This workflow searches for the share of Ti replaced by Ag that brings the volume per atom of Ti (hcp) to 17.363 Å³ (tolerance 0.020 Å³). Each run is a SevenNet-l3i5 calculation in SevenNet 0.13.0. The permitted settings are fixed at 0, 62.5, 75 and 100 %, and no other values can be requested.

A first calculation at 62.5 % returns 17.429 Å³.

The value is above the target. With only one point, the direction is not yet known, so the next run is at 75 %, giving 17.688 Å³.

The value has moved further from the target, so the search continues on the other side, at 0 %. The result is 17.367 Å³.

This lies within the tolerance, so the search ends.

All runs from this workflow are summarised in the following table, in order of execution.

```
share replaced (%),volume per atom (Å³)
62.5,17.429
75,17.688
0,17.367
```